### Locating a given Young's modulus among crystals that contain aluminium

The question addressed was which of 13 crystals that contain aluminium would have a Young's modulus of 89 GPa with a tolerance of 6 GPa. Calculations with SevenNet-0 in SevenNet 0.13.0 were performed on one candidate at a time. Earlier calculations had already provided the formation energy for each candidate, as shown below.

```
candidate          formation energy (eV/atom)
ScAl2InO6 (P-3m1)                       -2.81
Al4SiSnO10 (Amm2)                       -2.66
AlP (zinc blende)                       -0.65
Al4Ni2RhRu (R-3m)                       -0.81
AlCuO2 (R3m)                            -1.68
ScAlInBiO6 (R3)                         -2.22
Y2Al8Co (P4/mmm)                        -0.47
AlGa2As2P (Pm)                          -0.43
AlNi (CsCl type)                        -0.67
Al2In3BP6 (Cm)                          -0.23
Ca4Li5Al3 (P2/m)                        -0.15
HfZn3AlGa2 (C2/m)                       -0.16
TaAlCoIr (P4mm)                         -0.64
```

The choice of candidates was guided by earlier results for crystals that contain aluminium, in which the Young's modulus was mostly lower where the formation energy was higher. Starting with ScAl2InO6, the calculation gave 222 GPa. As the value exceeded the target, the next candidate was Y2Al8Co, whose formation energy was higher at -0.47 eV/atom. The result was 86 GPa. This result identified the crystal that had been sought, after two runs.